For NaLiNbO2 (P3m1), we look for the pressure that brings the density to 4.125 g/cm³, to within 0.030 g/cm³, using PBE calculations in VASP. For this, the options are 0, 2.5, 5, 7.5 and 10 GPa, with nothing outside that list.

Run one is at 0 GPa and comes out at 3.976 g/cm³.

The current value is too low. It is known that pressure raises the density, so 2.5 GPa is the sensible next setting. It gives 4.141 g/cm³. This is close enough to 4.125 g/cm³, and the search ends.